Goal: find which of 12 crystals of space group Cmmm has a maximum zone-centre phonon frequency without LO shift of 736.5 cm⁻¹, within 20.0 cm⁻¹. We calculate the maximum zone-centre phonon frequency without LO shift one candidate at a time with MACE-MPA-0 in MACE.

For guidance we list the known mean atomic mass of each candidate:

| candidate | mean atomic mass (u) |
|---|---|
| CeNi4Sn | 82.3 |
| AlW7 | 164.2 |
| Pt2PbO3 | 107.6 |
| CoNi3 | 58.8 |
| ZrGeO4 | 38.0 |
| SiSnSe4 | 77.1 |
| ZrSnO4 | 45.7 |
| FeNi2Sn3 | 88.2 |
| ZrSiO4 | 30.6 |
| Ba3HfTi2O9 | 55.3 |
| Hf2Mo2CN | 95.8 |
| IrSO | 80.1 |

Within crystals of space group Cmmm, earlier results show that a higher mean atomic mass mostly means a lower maximum zone-centre phonon frequency without LO shift. The search relies on this rule for these crystals only. Hf2Mo2CN goes first, with a maximum zone-centre phonon frequency without LO shift of 601.6 cm⁻¹. That is too low, so we move to a crystal with a lower mean atomic mass: IrSO, at 80.1 u. It gives 556.0 cm⁻¹. Against expectation, IrSO takes us further from the target. Clearly the mean atomic mass is not the only factor. We carry on. Since the value is too low, we try ZrSnO4, which has a lower mean atomic mass (45.7 u). Result: 711.4 cm⁻¹. From the last two results, a straight line places the target at a mean atomic mass of about 40.1 u. ZrGeO4, with 38.0 u, lies closest and yields 742.1 cm⁻¹. That settles it. This crystal is the one sought, found after four runs.